Our goal is a minimum optical phonon frequency of 142.76 cm⁻¹, within 5.00 cm⁻¹, among 10 crystals of space group P3m1. We run RPBE in SIESTA 5.4.2 on one candidate at a time.

Here are the bulk moduli of the candidates, all from earlier calculations.

```
candidate,bulk modulus (GPa)
Al2PN,103
In2AsP,49
MgCd3Se2S2,47
CdGeN2,97
MgGeN2,110
Al3SbAs2,56
AlGaInP3,67
B2PN,204
MgSnN2,100
CdHgSeS,41
```

We can use a trend from earlier results here. For crystals of space group P3m1, those with a higher bulk modulus mostly also have a higher minimum optical phonon frequency.

We start with MgCd3Se2S2, which gives 30.89 cm⁻¹. Since the result is too low, the next candidate should have a higher bulk modulus. We take MgGeN2 (110 GPa) and get 157.19 cm⁻¹. A linear estimate from the last two results points to a bulk modulus of roughly 103 GPa. The closest candidate left is Al2PN, at 103 GPa, which gives 146.03 cm⁻¹. This crystal meets the target of 142.76 cm⁻¹ within the tolerance, so we stop after three runs.